# Finding the pressure that gives ScInO3 (C2/m) a target lattice parameter c

This search asks at which pressure the lattice parameter c of ScInO3 (C2/m) reaches 6.683 Å, within 0.006 Å. PBEsol calculations in GPAW answer it. Runs exist only at the following settings: 0, 2.5, 5 and 10 GPa.

At 0 GPa, the first calculation yields 6.809 Å. So far the result is too high. Because pressure usually shortens the lattice parameters, the next run uses 2.5 GPa and obtains 6.772 Å. The last two runs, joined by a straight line, point to about 8.5 GPa. The closest available setting, 10 GPa, gives 6.682 Å. The target, 6.683 Å, is reached within the tolerance, and the search stops.